## Screening crystals that contain oxygen for a target density

Using LDA in VASP, we calculate the density of 9 crystals that contain oxygen one by one until we find a density of 4.696 g/cm³ within 0.100 g/cm³.

As a guide we use the mean atomic mass, known for all candidates and listed below.

| candidate | structure | mean atomic mass (u) |
|---|---|---|
| CaO | rock salt | 28 |
| LiNb2O5 | Cmcm | 34 |
| Ba2TaAlO6 | P4/mmm | 58 |
| GaInGeO4 | R3m | 46 |
| Hf4TiWSi2O16 | P-4m2 | 52 |
| TiIn2NiO6 | P-6m2 | 43 |
| GeO2 | P3_121 | 35 |
| ScInCdO4 | R3m | 48 |
| LaAlO3 | R-3 | 43 |

Earlier results for crystals that contain oxygen show that those with a higher mean atomic mass mostly have a higher density. We use this to decide which candidate to try next. The first calculation, for TiIn2NiO6, gives 6.435 g/cm³. The value exceeds the target, so LiNb2O5, with a lower mean atomic mass of 34 u, comes next and gives 4.685 g/cm³. After two runs, LiNb2O5 gives 4.685 g/cm³ and meets the target, so we stop.